### CdTe (zinc blende): setting the band gap by pressure

The question is which pressure brings the band gap of CdTe (zinc blende) to 0.821 eV, within 0.010 eV. Calculations with PBE in FLEUR MaX-R8.1 answer it. These calculations start from structures relaxed with PBEsol. The set of possible settings is limited to 0, 1, 2 and 4 GPa.

The first run, at 0 GPa, gives 0.753 eV. The first setting lay at the edge of the range. The resulting value was too low. The search could only continue in one direction. It continued with 1 GPa. The value there is 0.822 eV.

The result lies within the tolerance. No further runs are needed. By interpolation, the setting for exactly 0.821 eV is about 0.99 GPa.